This page tracks a search for the strain along [001] under uniaxial stress that brings the transverse strain of NiPt4Mo2Si5 (Pm) to 0.742 % within 0.070 %, with each run done in VASP at the r2SCAN level. The settings open to us are -2, -1, +1 and +2 %, and no runs are possible in between.

The first run, at -1 %, gives 0.354 %.

Our current value is too low. Physics points the way here: a crystal that is stretched in one direction usually shrinks across it. Following that, we moved to -2 % and obtained 0.724 %. This meets the tolerance, and the search is finished.